### Finding the pressure that gives NaI (rock salt) the lattice parameter a we want

Here is how I looked for the pressure that brings the lattice parameter a of NaI (rock salt) to 6.2755 Å, within 0.0080 Å. All runs used PBE+D3(BJ) in CP2K. Runs are possible at 0, 0.5, 1 and 1.5 GPa and at no setting in between.

I started at 0.5 GPa, which gave 6.3449 Å. With the current value too high, and given that pressure usually shortens the lattice parameters, the sensible next step was 1.5 GPa. It produced 6.2568 Å.

The target lies between the results at 0.5 GPa and 1.5 GPa, so I tried 1 GPa, which lies between them. It gave 6.2987 Å. Neither of the adjacent settings 1 GPa and 1.5 GPa gets within the tolerance, although 6.2755 Å lies between what they give. The best of them is 1.5 GPa, with 6.2568 Å. By linear interpolation the target would be reached at about 1.28 GPa, which is not one of the available settings.